I wanted to know at which share of F replaced by H the lattice parameter a of HfTeF2 (P4/mmm) reaches 4.0292 Å, within 0.0100 Å. I answered this with calculations using PET-MAD-S 1.6 in UPET. I can only run the calculation at the following settings: 0, 25, 75 and 100 %.

A first calculation at 100 % gives 3.9435 Å. The first run was at an extreme setting and gave a value that was too low. Only settings on one side of it remain, so I continued with 25 %, which gives 4.1520 Å.

A straight line through the two latest runs points to about 69 %. The nearest available setting is 75 %, where I obtained 4.0334 Å. With this result the search is finished, after three runs in total.